The aim was to find which of 15 crystals of four elements had a transverse speed of sound of 3.940 km/s, within 0.090 km/s. The transverse speed of sound was calculated for one candidate at a time with PET-OMAD-S in UPET 0.3.1. Each candidate's volume per atom, known from previous calculations, is shown in the table below.

<table>
<tr><th>candidate</th><th>structure</th><th>volume per atom (Å³)</th></tr>
<tr><td>TaNbRuW</td><td>F-43m</td><td>15.867</td></tr>
<tr><td>TaNb2CN2</td><td>P-6m2</td><td>10.866</td></tr>
<tr><td>ZnCdHgS3</td><td>Imm2</td><td>22.923</td></tr>
<tr><td>In4AsPN2</td><td>P-42m</td><td>20.609</td></tr>
<tr><td>Zr2HfNbN4</td><td>P-6m2</td><td>11.284</td></tr>
<tr><td>AlGa2InS6</td><td>R3</td><td>18.732</td></tr>
<tr><td>AlGa3Ag4S8</td><td>C2</td><td>20.883</td></tr>
<tr><td>HfSi3Ge2N8</td><td>Pm</td><td>11.946</td></tr>
<tr><td>NaMoSO</td><td>R3m</td><td>13.336</td></tr>
<tr><td>Ta2VMoC2</td><td>P3m1</td><td>12.525</td></tr>
<tr><td>Pd8Ge4SnPb3</td><td>Cm</td><td>18.002</td></tr>
<tr><td>Ag2AsPN4</td><td>I-4</td><td>11.846</td></tr>
<tr><td>TaWMoN3</td><td>P3m1</td><td>10.220</td></tr>
<tr><td>GaInSbN</td><td>Pmm2</td><td>20.943</td></tr>
<tr><td>AlIn2AsP2</td><td>I-4m2</td><td>24.457</td></tr>
</table>

The candidates were ordered using earlier results for crystals of four elements: in those, a larger volume per atom mostly meant a lower transverse speed of sound.

The search began with AlGa2InS6, which gave 2.762 km/s. Since the value fell short of the target, TaNb2CN2, with its smaller volume per atom of 10.866 Å³, was taken next, giving 4.089 km/s. A linear estimate from the last two results pointed to a volume per atom of about 11.749 Å³. The nearest remaining candidate was Ag2AsPN4 (11.846 Å³), which gave 2.904 km/s. Drawing a straight line through the last two results gave a volume per atom of about 10.989 Å³. Zr2HfNbN4, at 11.284 Å³, was closest among those left and gave 3.887 km/s. Zr2HfNbN4 gave 3.887 km/s, which met the target. In all, four runs were made.